The band gap of Mg2ZnO3 (P-3m1) depends on the biaxial strain in the (0001) plane. The setting at which it reaches 5.41 eV, within 0.02 eV, is located here by calculations with HSE06@PBE in GPAW. The crystal structures had previously been relaxed with LDA, and these calculations were made on the relaxed structures. Calculations can be performed only at the following settings: -2, -1, 0, +1 and +2 %.

The first run, at 0 %, gives 5.27 eV. The value falls short of the target. One run alone does not indicate the direction of change, so a further run follows at −1 %, giving 5.36 eV. A straight line through the last two runs reaches the target at about −1.6 %. The nearest available setting is −2 %, which gives 5.44 eV. The target of 5.41 eV lies between the results for the neighbouring settings −2 % and −1 %, but neither result is within the tolerance. The closer of the two is −2 %, with 5.44 eV. A straight line between the two results reaches the target at about −1.6 %.